This search asks at which strain along [110] under uniaxial stress the volume per atom of ZrC (rock salt) reaches 13.45 Å³, within 0.02 Å³. MACE-MPA-0 calculations in MACE answer it. A run is possible at -1.5, 0, +1.5 and +3 %, and at no setting in between or beyond.

The search begins at 0 %, which gives 13.22 Å³.

The current value is too low, and stretching a crystal usually gives it more volume. The search therefore continues with +3 %, where it finds 13.45 Å³. This value falls within the tolerance of the target, so the search ends here after two runs.